# The biaxial strain in the (0001) plane at which Ti2GeC (P6_3/mmc) attains a specified density

The aim is to find the biaxial strain in the (0001) plane at which Ti2GeC (P6_3/mmc) attains a density of 5.76 g/cm³ (tolerance 0.01 g/cm³). Calculations with PBEsol in the unnamed plane-wave code are used to answer this. The runs were restricted to 0, +1, +2 and +3 %, and no other settings can be evaluated.

The search begins at +2 %, which gives 5.61 g/cm³. At this stage the result is too low. It is known that stretching a crystal usually lowers its density. The search therefore moves to +1 %, where the value is 5.68 g/cm³. From the last two runs, a linear estimate puts the target at approximately −0.1 %. The nearest setting that can be used is 0 %, which gives 5.76 g/cm³. The target is thereby reached within the tolerance, which ends the search after a total of three runs.